Selecting from crystals of three elements by band gap

The target is a band gap of 0.60 eV, with a tolerance of 0.10 eV, among 11 crystals of three elements. Each candidate is calculated in turn with WC in GPAW. These calculations start from structures that had already been relaxed with HSE06.

Known values of mean atomic mass for all candidates are listed here.

```
candidate,structure,mean atomic mass (u)
SnPbTe2,R3m,145.3
ZnGeP2,I-42d,50.0
TiSiO4,P2_1,23.3
ZrSiO4,I4_1/amd,30.6
SrZrN2,R-3m,51.7
MgZn2P2,P-3m1,43.4
BaTiO3,R3m,46.6
CsIBr2,R-3m,104.9
ZrSiS4,I4_1/amd,41.3
CdTiO3,I4/mcm,41.7
SrZrO3,I4/mcm,45.4
```

Among crystals of three elements, a higher mean atomic mass has mostly gone with a smaller band gap in earlier results, and the search uses this as a guide.

1. The first candidate is TiSiO4, and its band gap comes out as 3.54 eV.
2. That is too high, so a crystal with a higher mean atomic mass comes next: CsIBr2, with 104.9 u. It gives 1.94 eV.
3. Since the value is above the target, a candidate with a higher mean atomic mass is chosen: SnPbTe2, at 145.3 u. Its result is 0.39 eV.

Search result: no match. Based on the results so far and the rule that guided the search, the wanted crystal should have a mean atomic mass between 104.9 u and 145.3 u, but none of the untried candidates falls in that range. The closest value came from SnPbTe2, at 0.39 eV.